Target lattice parameter a of ScAgF4 (P4/mmm): determination of the required pressure

The pressure at which the lattice parameter a of ScAgF4 (P4/mmm) reaches 3.933 Å within 0.010 Å is sought. It is determined by PBEsol calculations with Quantum ESPRESSO. Results can be obtained at 0, 4, 8 and 16 GPa and at no intermediate or additional settings.

At 16 GPa, a value of 3.736 Å is obtained.

It is known that pressure usually shortens the lattice parameters. With the current value too low, 4 GPa was therefore chosen next, and 3.868 Å was obtained.

Linear estimation from the last two runs gives about −1.9 GPa. The run is made at 0 GPa, the closest available, with the result 3.935 Å.

This result lies within the tolerance of the target value, so no further runs were made.